### Searching among crystals of two elements for a given maximum zone-centre phonon frequency without LO shift

Which of 16 crystals of two elements reaches a maximum zone-centre phonon frequency without LO shift of 84.7 cm⁻¹, within 10.0 cm⁻¹? To answer this, the maximum zone-centre phonon frequency without LO shift is calculated with PBEsol in VASP 6.6.1, one candidate after another.

For each of the candidates, the volume per atom is known from previous calculations, as summarised in the table that follows.

| candidate | structure | volume per atom (Å³) |
|---|---|---|
| HfF2 | I4/mmm | 11.97 |
| BeS3 | P-42_1m | 19.35 |
| Al2Ni | P-3m1 | 13.52 |
| Ni5Pd | P2/m | 11.18 |
| Ta3Ni | Cu3Au type | 16.01 |
| NbMo3 | Cmmm | 15.81 |
| YSn3 | Cu3Au type | 25.06 |
| NbMo5 | Cmmm | 15.66 |
| AlF3 | R-3c | 11.04 |
| Mg4Sc | I4/m | 22.63 |
| FeCu3 | Cu3Au type | 11.50 |
| SnO2 | fluorite | 10.99 |
| LaHg | CsCl type | 28.35 |
| CuIr | P3m1 | 13.02 |
| SiGe3 | P-4m2 | 21.98 |
| WSi2 | Fddd | 13.34 |

Among crystals of two elements, a larger volume per atom has mostly gone together with a lower maximum zone-centre phonon frequency without LO shift in earlier results, which provides a guide for the search.

The search opens with SnO2, for which the maximum zone-centre phonon frequency without LO shift comes to 516.8 cm⁻¹.

The result is too high, so a candidate with a larger volume per atom is needed, and YSn3, at 25.06 Å³, gives 152.4 cm⁻¹.

Drawing a straight line through the two most recent results places the target near a volume per atom of 27.67 Å³, so LaHg, the closest of those left at 28.35 Å³, is calculated next and yields 80.3 cm⁻¹.

It follows that this is the crystal being looked for, found after three runs.